We search for the biaxial strain in the (001) plane that brings the minimum direct gap of HfGeN2O (Cc) to 5.168 eV. The tolerance is 0.006 eV. All runs use mBJ in VASP 6.6.1. Before these calculations, the structures had been relaxed with HSE06. We can run at -1.5, -1, -0.5 and 0 %. No other settings are possible.

First run: at -0.5 %, the value is 5.211 eV. The value is too high. With one point the direction is unclear. At 0 %, the second run gives 5.165 eV.

This result meets the target. The search stops after two runs. An interpolation between the runs puts exactly 5.168 eV at roughly -0.033 %.